The search looks among 11 single layers that contain chlorine for one with an electron affinity of 5.1 eV, within 0.1 eV. Each candidate is calculated in turn with HSE06@PBE in GPAW. The geometries come from an earlier relaxation with PBE+D3(BJ). The following table shows the band gap for each candidate, taken from earlier calculations.

| candidate | band gap (eV) |
|---|---|
| GaTeCl | 3.1 |
| ZnCd2Cl6 | 5.4 |
| Al2PCl | 1.2 |
| Cd2HgCl6 | 4.2 |
| BiClO | 3.8 |
| ZrCl2 | 1.5 |
| BeCl2 | 7.3 |
| CdBiClO2 | 4.3 |
| CaCl2 | 7.6 |
| Re3Se4Cl | 1.8 |
| MgCl2 | 7.4 |

Earlier results for single layers that contain chlorine show that those with a larger band gap mostly have a smaller electron affinity. This trend guided the choice of candidates. MgCl2 is calculated first. Its electron affinity comes out as 1.8 eV. This lies below the target. A smaller band gap is needed. ZrCl2 has 1.5 eV and gives 2.6 eV. The result is too low. The next crystal, Al2PCl, has a smaller band gap of 1.2 eV. It yields 5.1 eV. This is the crystal that was looked for. No further crystals were checked.